We want a crystal with a density of states near the Fermi level of 0.335 states/eV per atom, give or take 0.020 states/eV per atom, from a set of 9 crystals that contain molybdenum. Each candidate gets its own vdW-DF calculation in SIESTA. We have the mean nearest-neighbour distance for all candidates from earlier calculations. They are listed here.

<table>
<tr><th>candidate</th><th>mean nearest-neighbour distance (Å)</th></tr>
<tr><td>CaMoO3 (cubic perovskite)</td><td>2.1636</td></tr>
<tr><td>MoSi2C3 (P3m1)</td><td>1.9403</td></tr>
<tr><td>TaW2Mo (F-43m)</td><td>2.7987</td></tr>
<tr><td>TaW2Mo (Pmmm)</td><td>2.7947</td></tr>
<tr><td>Co3Mo (Cu3Au type)</td><td>2.5646</td></tr>
<tr><td>NbMoCN (R3m)</td><td>2.1694</td></tr>
<tr><td>Nb3W4Mo (Cmm2)</td><td>2.7770</td></tr>
<tr><td>WMoO5 (Amm2)</td><td>1.9225</td></tr>
<tr><td>TiCu2Mo (Pmn2_1)</td><td>2.6309</td></tr>
</table>

Earlier results for crystals that contain molybdenum show that those with a larger mean nearest-neighbour distance mostly have a higher density of states near the Fermi level. We use this to choose the next candidate. We start with Nb3W4Mo and get 0.643 states/eV per atom. The result is too high. We move to Co3Mo, whose mean nearest-neighbour distance is smaller at 2.5646 Å, and get 0.895 states/eV per atom. With Co3Mo the result moved further from the target, so the mean nearest-neighbour distance is only a rough guide. We continue. Since the result is too high, we turn to WMoO5, which has a smaller mean nearest-neighbour distance (1.9225 Å). It gives 0.330 states/eV per atom. This is the one. No further candidates are needed.